This brief searches 8 crystals that contain bismuth for one whose band gap is 0.8 eV, to within 0.1 eV. Each candidate is calculated in turn with HSEsol, using VASP 6.6.1. The structures used here come from an earlier relaxation with r2SCAN.

The table below lists the mean atomic mass of each candidate, which is already known.

```
candidate	mean atomic mass (u)
Ba3BiN (Pm-3m)	127
Bi7Sb (R3m)	198
Sr3BiN (Pm-3m)	97
Ca3BiN (Pm-3m)	69
TaPb2BiO6 (Pmm2)	90
IrBi3 (Im-3)	205
KZr2BiO6 (I-42m)	53
SrBiIO2 (Cmcm)	91
```

Among crystals that contain bismuth, a higher mean atomic mass mostly goes with a smaller band gap, according to earlier results. The search uses this to choose the next candidate.

1. The first candidate is TaPb2BiO6, and its band gap comes out as 2.2 eV.
2. Since the value is too high, we turn to Ba3BiN, with a higher mean atomic mass of 127 u. The result is 0.5 eV.
3. To bring the value up, the search moves to a lower mean atomic mass. With 97 u, Sr3BiN is chosen, and it gives 0.9 eV.

That matches the target of 0.8 eV, so this is the crystal that was sought.